## Search over biaxial strain in the (010) plane for a chosen density of ZrHfO4 (Pc)

Search over biaxial strain in the (010) plane for ZrHfO4 (Pc): the density should come to 7.97 g/cm³ within 0.01 g/cm³. Calculations: PBEsol, the unnamed code. Only the settings -0.5, 0, +0.5 and +1 % are open for runs.

The first run, at 0 %, gives 8.01 g/cm³.

The last result is too high, and stretching a crystal usually lowers its density. The next run therefore uses +0.5 % and gives 7.97 g/cm³. That lies close enough to the target of 7.97 g/cm³, and the search stops here after two runs.